Using GPAW 26.7.0 with HSE06@PBE, we looked for the number of layers at which ZnCd3Se4 (I-42m) attains a band gap of 1.700 eV, accepting results within 0.060 eV. All structures were taken from an earlier relaxation with PBE+D3(BJ). Runs are available at 1, 2, 3 and 5 layers and at no other settings.

At 2 layers, the starting point, the result is 2.201 eV. The result is above the target, but from one run the direction to take is unclear. A run at 1 layer gives 2.881 eV. The last step went the wrong way, so the next run is on the other side, at 3 layers. It gives 1.905 eV. The direction was right, but the step was too small. A run at 5 layers gives 1.658 eV. This is close enough to 1.700 eV to satisfy the tolerance, and the search stops at this point.